# Volume per atom of Ba2TaBiO6 (C2/m) as a function of strain along [100] under uniaxial stress

The task is to find the strain along [100] under uniaxial stress at which the volume per atom of Ba2TaBiO6 (C2/m) reaches 16.063 Å³, within 0.010 Å³. rev-vdW-DF2 calculations in CP2K provide the answer. The available runs cover -1, 0, +1 and +2 % and no settings in between.

At 0 %, the first run yields 16.132 Å³. The current result is too high, and stretching a crystal usually gives it more volume. The search therefore tries −1 % next and obtains 16.061 Å³. This is close enough to 16.063 Å³ to meet the tolerance, so no further runs follow. Exactly 16.063 Å³ falls at approximately −0.97 % when we interpolate between runs.